# The shear modulus of crystals that contain aluminium and the search for a given value

Among 14 crystals that contain aluminium, I looked for one with a shear modulus of 119.4 GPa, within 4.0 GPa, calculating the shear modulus with PBEsol in VASP 6.6.1 for one candidate at a time.

From earlier calculations, the formation energy of every candidate is already known. The values are as follows.

| candidate | structure | formation energy (eV/atom) |
|---|---|---|
| CaLaTiAlO6 | F-43m | -3.34 |
| ZrAl6W | P4/mmm | -0.31 |
| Al8Ru3Os | Immm | -0.64 |
| Al3Co2Ir | P-3m1 | -0.73 |
| GaAl3As4 | P-43m | -0.40 |
| AlIn2As3 | P3m1 | -0.25 |
| SrAlSn | P-6m2 | -0.44 |
| Sr2NbAlO6 | P4/mmm | -3.09 |
| Al2Cu2S3O | Pm | -1.00 |
| AlGa5As2N4 | P3m1 | -0.27 |
| YAlO3 | cubic perovskite | -3.34 |
| Al3InN4 | Cm | -1.07 |
| TaAlCuPt | F-43m | -0.41 |
| Al4SbAsP2 | P-42m | -0.37 |

In earlier results for crystals that contain aluminium, the formation energies and shear moduli mostly move in opposite directions, a higher formation energy going with a lower shear modulus. I used this when choosing among the candidates.

The first candidate was AlIn2As3, for which the shear modulus came out as 30.2 GPa. Since this falls short of the target, I turned to a crystal with a lower formation energy, namely CaLaTiAlO6 (-3.34 eV/atom), and obtained 119.5 GPa. This is the crystal I was looking for, so the search ends here.